Using PET-MAD-S 1.6 in UPET, we look for the biaxial strain in its plane that brings the film height of GeSnPCl (single layer) to 8.21 Å, with a tolerance of 0.01 Å. The available settings are limited to 0, +0.75, +1.5 and +2.25 %.

The first calculation is done at +1.5 %. It comes out at 8.17 Å. The result falls short of the target, but one point alone gives no direction. A second run at +0.75 % yields 8.21 Å. That is within the tolerance, so the search ends here.